Selecting from crystals that contain copper by volume per atom

The target is a volume per atom of 27.39 Å³, within 0.80 Å³. The candidates are 10 crystals that contain copper. Each run uses PBE+D3(BJ) in GPAW on one candidate.

The candidates and their known mean atomic mass are listed below.

| candidate | structure | mean atomic mass (u) |
|---|---|---|
| Na2CuBr2Cl | P3m1 | 51 |
| ScCuI3Br | Cm | 95 |
| CuHgI4 | P-4m2 | 129 |
| Al3Cu | P4/mmm | 36 |
| Cu2NF | P-4m2 | 40 |
| GaCuS2 | P4/mmm | 49 |
| Ga4Cu4Se5S3 | P3m1 | 64 |
| CuSbSe2 | Immm | 86 |
| CuCl | I4_1/amd | 49 |
| CuF | wurtzite | 41 |

For crystals that contain copper, earlier results link mean atomic mass and volume per atom. A higher value of one mostly comes with a higher value of the other. The choice of candidates follows this. A first calculation for CuCl yields a volume per atom of 20.26 Å³. The result is too low. So the search turns to a higher mean atomic mass. The choice is Ga4Cu4Se5S3, at 64 u. Its result is 21.00 Å³. This is below the target. The next crystal is CuSbSe2, whose mean atomic mass of 86 u is higher. It gives 26.87 Å³. This is within the tolerance. This crystal is the one sought.